### Matching a required band gap within crystals that contain zirconium

This section searches 11 crystals that contain zirconium for a band gap of 4.22 eV, with a tolerance of 0.10 eV. Each candidate is calculated in turn with WC using GPAW. The geometries had been optimized with PBEsol prior to the calculations reported here. The table below lists each candidate together with its mean atomic mass, which is known beforehand.

| candidate | structure | mean atomic mass (u) |
|---|---|---|
| Zr2HfTiO8 | Pmm2 | 45 |
| CsZrCuN2 | P-4m2 | 63 |
| ZrNbNi4Si4 | Cmmm | 53 |
| Zr3GeO8 | P2/m | 40 |
| ZrGe2SnO6 | I4mm | 45 |
| ZrGeSb | P4/nmm | 95 |
| ZrSnPb2O6 | P4/mmm | 72 |
| ZrSiSe | P4/nmm | 66 |
| ZrSiO4 | I4_1/a | 31 |
| NaLaZr2O6 | Pmm2 | 44 |
| ZrTiPb2O6 | Pmm2 | 65 |

Within crystals that contain zirconium, earlier results link a higher mean atomic mass to a smaller value of band gap in most cases. The candidates are chosen accordingly. For ZrSiSe, the first candidate, the calculation gives 0.00 eV. This result is too low, so the next candidate has a lower mean atomic mass: ZrSiO4, with 31 u. It gives 4.24 eV. The crystal therefore meets the requirement, and no further candidate is examined.